Search over number of layers for a set minimum direct gap in SnSeS (P3m1)

We want the number of layers that brings the minimum direct gap of SnSeS (P3m1) to 1.933 eV, give or take 0.030 eV. Calculations with HSE06, run in VASP, are used to find it. These runs used structures relaxed previously with PBE+D3(BJ). The set-up allows 1, 2, 3 and 4 layers only, so any answer has to come from one of these.

Starting at 3 layers, the result is 1.726 eV. The result falls short of the target, but one run alone says nothing about the direction, so 4 layers is tried next and gives 1.526 eV.

Moving that way took us away from the target. At 2 layers, on the other side, the result is 1.917 eV. That is within the tolerance of the target, so the search stops here after three runs.